Choosing the pressure for AlFeO3 (R32) to reach a set volume per atom

This search looks for the pressure that brings the volume per atom of AlFeO3 (R32) to 8.82 Å³, with a tolerance of 0.01 Å³, using rigid-ion Morse calculations run in LAMMPS. The calculations are restricted to the following settings: 0, 2, 4 and 6 GPa.

Starting at 0 GPa, we obtain 8.88 Å³. With the value too high, the choice of the next setting follows from the fact that pressure lowers the volume per atom. Accordingly, 2 GPa is tried next, and it yields 8.82 Å³. This is within the tolerance of the target, so the search ends here.